The task is to locate the biaxial strain in the (0001) plane at which ScAlGa2N4 (P3m1) reaches a volume per atom of 12.39 Å³, with a tolerance of 0.03 Å³. Calculations were done with PBE in VASP. Runs are available only at 0, +1.2, +2.4 and +3.6 %.

A first calculation at 0 % returns 12.19 Å³. At this stage the value is too low. Given that stretching a crystal usually gives it more volume, +1.2 % is the setting to try. It returns 12.38 Å³. That is within tolerance of the target, so the search stops here.